Our question: which of 12 crystals that contain tellurium has a density of 6.25 g/cm³, within 0.10 g/cm³? We calculate the density for one candidate at a time, with HSE06+D3 in VASP 6.6.1. To guide the choice, we use the mean atomic mass. It is known for all candidates, as listed below.

```json
[
  {"candidate": "GeSbTe3", "structure": "R-3", "mean atomic mass (u)": 115},
  {"candidate": "W2TeSe2S", "structure": "P3m1", "mean atomic mass (u)": 114},
  {"candidate": "Bi2Te3", "structure": "R-3m", "mean atomic mass (u)": 160},
  {"candidate": "Ga2TeSe", "structure": "P-6m2", "mean atomic mass (u)": 87},
  {"candidate": "Bi4Te3SeS2", "structure": "Cm", "mean atomic mass (u)": 136},
  {"candidate": "Sc2Te2S", "structure": "R-3m", "mean atomic mass (u)": 75},
  {"candidate": "As2Te2S", "structure": "R-3m", "mean atomic mass (u)": 87},
  {"candidate": "Sb2Te2Se", "structure": "C2/m", "mean atomic mass (u)": 116},
  {"candidate": "TeCO", "structure": "R3m", "mean atomic mass (u)": 52},
  {"candidate": "In2TeSe", "structure": "Cm", "mean atomic mass (u)": 109},
  {"candidate": "Bi2Te3", "structure": "R3m", "mean atomic mass (u)": 160},
  {"candidate": "YSiTe3", "structure": "P-31m", "mean atomic mass (u)": 100}
]
```

For crystals that contain tellurium, past results show a trend. When the mean atomic mass is higher, the density is mostly higher as well. We let this guide the search.

We begin with Bi2Te3 (R3m). Its calculated density is 7.59 g/cm³. Too high, so the next pick has a lower mean atomic mass. That is Bi4Te3SeS2, at 136 u, and it comes out at 7.35 g/cm³. Above the target, so the next candidate should have a lower mean atomic mass. GeSbTe3, at 115 u, gives 5.86 g/cm³. Fit a straight line to the last two points. The target falls at a mean atomic mass of roughly 120 u. We pick Sb2Te2Se (116 u), the nearest one left. We get 6.28 g/cm³. This crystal meets the target, 6.25 g/cm³, and we stop after four runs.